### Search among crystals that contain gallium for a target minimum direct gap

Target: minimum direct gap of 3.46 eV, tolerance 0.20 eV. Candidates: 15 crystals that contain gallium. Method: G0W0@PBEsol. Program: VASP. Calculations are made one candidate at a time. The crystal structures were relaxed beforehand with PBEsol.

Candidates and their known mean atomic mass:

```
candidate          mean atomic mass (u)
SrGaSiH (P3m1)                       47
Ga2AsP (R3m)                         61
LaAl2GaO6 (R3)                       36
GaAlN2 (P4/mmm)                      31
Sc2GaN3 (I4/mmm)                     34
AlGa2InAs4 (Pm)                      73
LiGaO2 (P4/mmm)                      27
ScGaO3 (P6_3/mmc)                    33
Sc2GaInO6 (P-6m2)                    37
ScAlGa2N4 (P-4m2)                    33
Al3GaO6 (Cm)                         25
AlGa2AsP2 (I-4m2)                    51
ScGaAsP (R3m)                        55
GaF3 (R-3c)                          32
Ga2O3 (R-3c)                         37
```

Earlier results for crystals that contain gallium show that those with a higher mean atomic mass mostly have a smaller minimum direct gap. This guides the choice of candidates.

The first candidate is SrGaSiH. Its minimum direct gap is 1.56 eV. Since the value falls short of the target, the search moves to a lower mean atomic mass. Sc2GaN3, at 34 u, gives 1.56 eV. To raise the result, Al3GaO6 is chosen, whose mean atomic mass is lower (25 u). Its value is 5.62 eV. A straight line through the last two results puts the target at a mean atomic mass of about 30 u. Of the remaining candidates, GaAlN2 (31 u) comes nearest. It gives 3.57 eV. With 3.57 eV, GaAlN2 fulfils the condition, and the search ends after four runs.